Using GFN1-xTB in tblite 0.8.0, we look for the biaxial strain in the (001) plane at which the in-plane stress of Al2Ga2As3P (P-4m2) equals 0.88 GPa to within 0.09 GPa. Keep in mind that calculations can be run only at -1, -0.5, +0.5 and +1 %, so the answer has to be one of these settings.

At -0.5 %, the first calculation gives -0.45 GPa. The result so far is too low, and more stretching needs more tensile stress. On that basis the search continues with +0.5 %, which returns 0.43 GPa.

The last two points, joined by a straight line, suggest about +1.01 %. We take the nearest available setting, +1 %, which gives 0.83 GPa. That is close enough to the target of 0.88 GPa, and the search stops after three runs.